For BaAl4 (I4/mmm), the biaxial strain in the (001) plane is adjusted until the density comes to 3.578 g/cm³, within 0.007 g/cm³. The density is calculated with PBEsol+D3 in GPAW. Runs are available only at -1.5, -0.75, 0, +0.75 and +1.5 %.

Run one is at -0.75 % and gives 3.648 g/cm³.

So far the result is too high. Because stretching a crystal usually lowers its density, the search moved to +0.75 %. That run gave 3.574 g/cm³.

This meets the target. At +0.75 %, the value is 3.574 g/cm³.